Calculations with PET-OMAD-S in UPET are used to find which of 13 crystals of space group P3m1 has an elastic constant C33 of 48.2 GPa, within 10.0 GPa. They are made for one candidate at a time.

The following table gives, for each candidate, the mean nearest-neighbour distance obtained in earlier calculations.

\begin{tabular}{lr}
\hline
candidate & mean nearest-neighbour distance (Å) \\
\hline
TaVN & 2.054 \\
Mg3Cd3Se5S & 2.562 \\
GaBN2 & 1.653 \\
AlBPN & 1.768 \\
CdSnPbSe3 & 2.910 \\
SnPbSeS & 2.898 \\
Al2GaIn3N6 & 1.996 \\
Ga2BSbAs2 & 2.292 \\
AgAuI2 & 2.771 \\
AlWCO & 1.907 \\
AlTlPt4P3I3 & 2.515 \\
Mg2Cd4Te3Se3 & 2.673 \\
Cu2TeS & 2.319 \\
\hline
\end{tabular}

In earlier results for crystals of space group P3m1, the crystals whose mean nearest-neighbour distance is larger mostly have an elastic constant C33 that is lower. This trend guides the choice.

We begin with AlWCO and obtain 252.9 GPa. The result lies above the target. We therefore turn to a crystal with a larger mean nearest-neighbour distance, namely Cu2TeS (2.319 Å), and obtain 112.0 GPa. By a linear estimate the target should lie at a mean nearest-neighbour distance of about 2.506 Å. No remaining candidate is closer than AlTlPt4P3I3, at 2.515 Å, and its result is 73.5 GPa. A straight line through the last two points meets the target at a mean nearest-neighbour distance of about 2.644 Å. The nearest candidate left, Mg2Cd4Te3Se3 with 2.673 Å, gives 68.9 GPa. Since the value is too high, the next candidate is AgAuI2, with a larger mean nearest-neighbour distance of 2.771 Å. Its result is 52.4 GPa. Since the result is within the tolerance, the search has found its crystal.